The aim is to identify, among 11 crystals that contain zirconium, one with a formation energy of -0.861 eV/atom within 0.100 eV/atom, and to this end the candidates are calculated one at a time with SevenNet-l3i5 in SevenNet. As a starting point, the table below collects the mean nearest-neighbour distance of each candidate, as obtained in earlier calculations.

```
candidate	mean nearest-neighbour distance (Å)
LaZrNO2 (Pmma)	2.1741
Zr3HfO8 (P-4m2)	2.0864
ZrTi3Si8 (C222)	2.5810
Zr3TiO8 (I4/mmm)	2.1651
Sr2ZrTiO6 (Fm-3m)	2.1646
ZrTiSn2O6 (Pmm2)	2.0034
ScZr2AuO6 (I-42m)	2.1816
Zr5Al2C3 (R-3m)	2.4501
ZrTiMo2N4 (P4mm)	2.1079
ZrMoS8 (P422)	2.2477
ZrTi3Si4 (P2_1/m)	2.5132
```

The choice of candidates is guided by earlier results for crystals that contain zirconium, in which the formation energy is mostly higher where the mean nearest-neighbour distance is larger.

The search begins with Sr2ZrTiO6, whose formation energy comes out as -3.167 eV/atom. The result lies below the target, so the next candidate should have a larger mean nearest-neighbour distance. This is ZrTi3Si4, whose mean nearest-neighbour distance is 2.5132 Å, and it yields -0.803 eV/atom. This is accordingly the crystal that the search set out to find.